We vary the thickness of a film with (110) faces for AgGaS2 (I-42d). The goal is a band gap of 1.742 eV, within 0.050 eV. The calculations use PBEsol in GPAW 26.7.0. The calculations can be done only at 4, 8, 12 and 16 Å.

A first run at 12 Å gives 1.597 eV.

The result is below the target. We do not yet know the direction. A second run at 8 Å gives 1.714 eV.

This result matches 1.742 eV within the tolerance. So the search is complete.